## Finding the strain along [1-100] under uniaxial stress that gives MgCd2Se3 (P3m1) the wanted volume per atom

I ran PBEsol in VASP 6.6.1 to find the strain along [1-100] under uniaxial stress at which MgCd2Se3 (P3m1) reaches a volume per atom of 27.64 Å³. The tolerance was 0.02 Å³. I can only run it at 0, +1.5, +3 and +4.5 %.

Starting at 0 %, I got 27.53 Å³.

Right now the value is too low. Since stretching a crystal usually gives it more volume, I moved to +1.5 %. The value there is 27.64 Å³. This is close enough to 27.64 Å³. The search ends after two runs.